I went looking among 12 crystals of space group Pmc2_1 that contain germanium for one with a lattice parameter b of 6.143 Å (tolerance 0.020 Å), running SIESTA with PBE on one candidate after another.

Here are the candidates with their mean atomic mass, which I had beforehand:

```
candidate	mean atomic mass (u)
Ni2SiGe	55
PdIrGe2	111
CoAgSiGe	67
NiPtSiGe	89
NiIrSiGe	88
NiPdGe2	78
CoNiSiGe	55
NiPtGe2	100
PtIrGe2	133
Pt2SiGe	123
NiPdSiGe	66
IrRuGe2	110
```

Among crystals of space group Pmc2_1 that contain germanium, a higher mean atomic mass has mostly gone with a larger lattice parameter b in earlier results. I let that steer which candidate to try.

The first crystal I calculated was NiIrSiGe, which gave 6.055 Å. As the last result was too low, the search moved to a higher mean atomic mass and took NiPtGe2 (100 u), giving 6.090 Å. Joining the last two results with a straight line, I expected the target at a mean atomic mass of roughly 118 u. So I took Pt2SiGe (123 u) and got 6.140 Å. So this one fits, and I did not need to look further.